Target: a transverse speed of sound of 2.00 km/s, within 0.10 km/s, among 13 crystals of three elements. Candidates are computed in turn with SevenNet-l3i5 in SevenNet 0.13.0. The mean nearest-neighbour distance of every candidate is known from earlier calculations and listed below.

```
candidate,structure,mean nearest-neighbour distance (Å)
NiRuGe2,P4/mmm,2.57
Al5NiCu,Cm,2.53
SiSnC2,P6_3mc,1.97
Cd3SnS4,Cmmm,2.76
CdAg2Pb,Pmm2,3.00
HfRu2W,Pmmm,2.76
Hf3WO8,Immm,2.09
TiNb2N3,P-3m1,2.18
Al2AsP,R-3m,2.55
Zr2Hf3N5,Immm,2.26
Mg3ZnF8,Cmmm,2.02
AlB2As3,Imm2,2.14
MgZn2Se3,P3m1,2.50
```

Among crystals of three elements, those whose mean nearest-neighbour distance is larger have mostly shown a lower transverse speed of sound in earlier results. The search uses this as a guide.

The search starts with Al2AsP, which gives 3.16 km/s.

This is too high. The next candidate should have a larger mean nearest-neighbour distance. Cd3SnS4, at 2.76 Å, gives 1.99 km/s.

This is the crystal that was wanted, and the search ends.